Among 12 crystals that contain potassium, we looked for one with a formation energy of -0.71 eV/atom, allowing 0.06 eV/atom, and evaluated the candidates one by one with MACE-MPA-0 in MACE 0.3.16. The table below lists the volume per atom of each candidate, as known from earlier calculations.

| candidate | volume per atom (Å³) |
|---|---|
| KNb2BiO6 (Pmm2) | 13.9 |
| K2NbSbO6 (Pmm2) | 13.2 |
| K2AgI3 (P-3m1) | 39.4 |
| K2Y2SO3 (Pm) | 19.3 |
| KLiBi2O6 (R3) | 14.4 |
| K2HgSnBr6 (P4/mmm) | 37.5 |
| KHf2BiS6 (P4/mmm) | 24.6 |
| KGdTe2 (R-3m) | 37.0 |
| CsKNb2O6 (R3m) | 14.8 |
| K2Si2O5 (I4_1/a) | 16.8 |
| KCuHgI4 (P222) | 47.5 |
| K2TiO3 (Immm) | 14.0 |

In earlier results for crystals that contain potassium, the formation energy was mostly higher where the volume per atom was larger. The search uses this as a guide.

We started with K2NbSbO6, which gives -2.13 eV/atom. Too low, so a larger volume per atom was needed next. K2AgI3, with a volume per atom of 39.4 Å³, yields -1.15 eV/atom. The result is under the target, so the next choice was KCuHgI4, with its larger volume per atom of 47.5 Å³. It gives -0.72 eV/atom. That is close enough to the target, -0.71 eV/atom, and the search ends with this crystal after three runs.